**Finding the share of Si replaced by Ti at which SiO2 (P3_221) reaches a target density**

To locate the share of Si replaced by Ti at which SiO2 (P3_221) attains a density of 2.290 g/cm³ within 0.020 g/cm³, we performed PBEsol calculations in VASP 6.6.1 at several settings. Runs are available at 0, 33.3, 66.7 and 100 % and at no other setting.

At 100 %, the starting point of the search, the result is 2.244 g/cm³.

The extreme setting used in the first run produced a value that was too low, which leaves only one side of the range open. The run with 33.3 % follows and gives 2.503 g/cm³.

Since the results at 33.3 % and 100 % bracket the target, we continue at 66.7 %, which lies between them, and obtain 2.302 g/cm³.

The target of 2.290 g/cm³ is thus met within the tolerance, which concludes the search.

Interpolation between the results places the exact value of 2.290 g/cm³ at about 73.6 %.